**The maximum atomic spin moment of crystals of space group R3c that contain oxygen: locating a target value**

The question to be answered is which of 8 crystals of space group R3c that contain oxygen has a maximum atomic spin moment of 4.0 μB, within 0.1 μB. The maximum atomic spin moment is calculated for one candidate at a time with PBE in the unnamed plane-wave code. For each candidate, the volume per atom has been calculated previously. These values are collected in the table.

```json
[
  {"candidate": "MnRuO3", "volume per atom (Å³)": 10.338},
  {"candidate": "FeSbO3", "volume per atom (Å³)": 13.382},
  {"candidate": "VCrO3", "volume per atom (Å³)": 9.787},
  {"candidate": "TiMnO3", "volume per atom (Å³)": 10.931},
  {"candidate": "CoNiO3", "volume per atom (Å³)": 8.922},
  {"candidate": "DyGaO3", "volume per atom (Å³)": 11.785},
  {"candidate": "MgRuO3", "volume per atom (Å³)": 10.597},
  {"candidate": "GdGaO3", "volume per atom (Å³)": 11.767}
]
```

Earlier results for crystals of space group R3c that contain oxygen show a tendency for a larger volume per atom to go with a larger maximum atomic spin moment, and this tendency guides the search.

MnRuO3 is calculated first. The result is 3.0 μB. This is too low, so a crystal with a larger volume per atom is taken next: TiMnO3, whose volume per atom is 10.931 Å³. It gives 4.0 μB. This result is within the tolerance of the target, so the search among the crystals is complete.